# La5YO9 (R3): setting the volume per atom by biaxial strain in the (0001) plane

For La5YO9 (R3), we search for the biaxial strain in the (0001) plane that gives a volume per atom of 16.44 Å³, with a tolerance of 0.02 Å³. The calculations use PBE in VASP. The settings we are able to run are 0, +1.2, +2.4 and +3.6 %, and no others.

We start at 0 % and get 16.14 Å³. A value that is too low has to be corrected, and because stretching a crystal usually gives it more volume, the correction means going to +1.2 %. That run gives 16.29 Å³. Fitting a straight line to the last two points gives about +2.4 %. The closest setting we can use is +2.4 %, with a result of 16.43 Å³. That falls within the tolerance, so the search is finished.

To keep track of what was done, the runs are summarised here in the order they were made.

```
strain (%),volume per atom (Å³)
0,16.14
1.2,16.29
2.4,16.43
```